At which biaxial strain in the (100) plane does the band gap of NbAlBr2N2 (Pm) reach 3.145 eV, within 0.009 eV? To answer this I ran calculations with PBE0@PBE in GPAW 26.7.0. For the structures themselves, I relied on an earlier relaxation with PBE+D3(BJ). Only the settings -0.5, 0, +0.5 and +1 % can be run, and no values in between.

I began at 0 %, which gave 3.039 eV. This value is too low. As one run does not show which way to go, I tried -0.5 % next, which gave 2.960 eV. A linear estimate based on the last two runs gives about +0.67 %, so I took the nearest available setting, +0.5 %. It gave 3.095 eV. On a straight line through the two latest runs, the target falls at about +0.87 %. The run at +1 %, the closest available, gave 3.147 eV. With this result the target is met within the tolerance, after four runs.